Finding the right thickness of a film with (101) faces for a chosen mean nearest-neighbour distance in In2Ag (I4/mcm)

We look for the thickness of a film with (101) faces that gives In2Ag (I4/mcm) a mean nearest-neighbour distance of 2.914 Å, within 0.002 Å. Each run is a PBE calculation in the unnamed code. Runs were possible at a fixed set of settings only. These were 6.7, 8.9, 11.1 and 13.4 Å.

At 13.4 Å, the calculation gives 2.923 Å. A value that is too high at an end of the range leaves just one direction to go. So the search moves to 11.1 Å. This run gives 2.921 Å. Right direction, too small a step. At 6.7 Å, further on, the result is 2.891 Å. Somewhere between 6.7 Å and 11.1 Å is the right setting. We test 8.9 Å and get 2.915 Å. This is close enough to the target of 2.914 Å. The search stops after four runs.